Which share of Sc replaced by Al gives ScN (rock salt) the wanted bulk modulus

At which share of Sc replaced by Al does the bulk modulus of ScN (rock salt) come to 191.95 GPa, within 3.00 GPa? This was answered with PET-OMAD-S calculations in UPET. Runs were possible only at 0, 50, 75 and 100 %.

The first run, at 100 %, gave 252.10 GPa. Since the opening run sat at the edge of the available settings and came out too high, only one direction was left to search. 75 % followed and returned 248.68 GPa. The last step went the right way but not far enough, so the next run was at 50 %. It gave 206.57 GPa. The result moved toward the target but fell short. A run further on, at 0 %, gave 193.89 GPa. That met the target of 191.95 GPa within the tolerance, which closed the search.